For ZrTiPb2O6 (Pmm2), the strain along [001] under uniaxial stress is sought at which the density equals 7.559 g/cm³ to within 0.008 g/cm³. The calculations use PET-OMat-S in UPET 0.3.1. Only the settings -2, -1, 0, +1 and +2 % are available for runs.

At +2 %, the first calculation yields 7.444 g/cm³. As stretching a crystal usually lowers its density, and the present result is too low, the setting +1 % lies on the appropriate side. Its run gives 7.482 g/cm³.

A straight line through the last two runs reaches the target at about -1.0 %. The nearest setting available is -1 %, which gives 7.559 g/cm³. This value meets the tolerance, and no further runs are needed.